**Volume per atom of CdSn2O3 (C2/m) as a function of strain along [010] under uniaxial stress**

At what strain along [010] under uniaxial stress does CdSn2O3 (C2/m) have a volume per atom of 17.83 Å³, within 0.02 Å³? Calculations with r2SCAN in the unnamed code answer this. The data cover the settings -2.4, -1.2, 0, +1.2 and +2.4 % and no others.

A first calculation at +2.4 % returns 17.95 Å³. Given that stretching a crystal usually gives it more volume, and that the present result is too high, the search continues with 0 %. The value there is 17.73 Å³. The last two runs, joined by a straight line, point to roughly +1.1 %. +1.2 % is the closest setting available and yields 17.84 Å³. With that, the result lies within the tolerance, and the search stops after three runs.